Selection by bulk modulus among crystals that contain silicon

Calculations with PBEsol in VASP 6.6.1 are used to identify, among 11 crystals that contain silicon, a crystal with a bulk modulus of 253 GPa, within 8 GPa. Candidates are taken one at a time. The candidates and their volumes per atom, taken from earlier calculations, are as follows.

| candidate | structure | volume per atom (Å³) |
|---|---|---|
| Si3Pb | P-4m2 | 24.14 |
| NiPdSi2 | P4mm | 12.70 |
| Mg3SiGe2N6 | P31m | 11.58 |
| Ca6Si2SO | C2/m | 23.67 |
| TiSi2SnO8 | Immm | 9.54 |
| SiSn | NiAs type | 21.94 |
| SiGeSn2 | P-4m2 | 27.73 |
| Mg2Si | antifluorite | 21.08 |
| ZnSiSbP | I2_12_12_1 | 22.65 |
| Si2Ge | P3m1 | 20.84 |
| AlRu4Si3 | Im-3m | 12.42 |

The choice was guided by a trend found in earlier results for crystals that contain silicon: where the volume per atom is larger, the bulk modulus is mostly lower. For the first candidate, Mg3SiGe2N6, the bulk modulus comes out as 145 GPa. Since the result is too low, TiSi2SnO8 is chosen next for its smaller volume per atom of 9.54 Å³. Its calculated value is 248 GPa. Its value lies within the tolerance, and it is thus the crystal sought.